Goal: find the pressure at which the lattice parameter b of AlGa3In2P6 (Cm) reaches 3.5329 Å, within 0.0060 Å. Calculated with LDA in CP2K 2026.2. We can compute at 0, 3, 6 and 9 GPa and at no other settings.

Initial setting 6 GPa. Got 3.4947 Å. 3 GPa is next, because pressure usually shortens the lattice parameters and the value so far is too low. It gives 3.5311 Å. Close enough to 3.5329 Å. Search done after two runs.